Setting the volume per atom of VMnC2 (P-6m2) by varying the strain along [0001] under uniaxial stress

At which strain along [0001] under uniaxial stress does the volume per atom of VMnC2 (P-6m2) reach 8.24 Å³, within 0.01 Å³? Runs with PBEsol in VASP answer this. Runs are restricted to -3, -2, -1 and 0 %, and the search is confined to these settings.

A first run at -3 % yields 8.14 Å³. It is known that stretching a crystal usually gives it more volume. Because the current value is too low, the next run used -2 % and obtained 8.17 Å³.

Drawing a straight line through the last two results puts the target near +0.3 %. The run at 0 %, the nearest setting, gives 8.24 Å³. Since the result is within the tolerance, the search ends.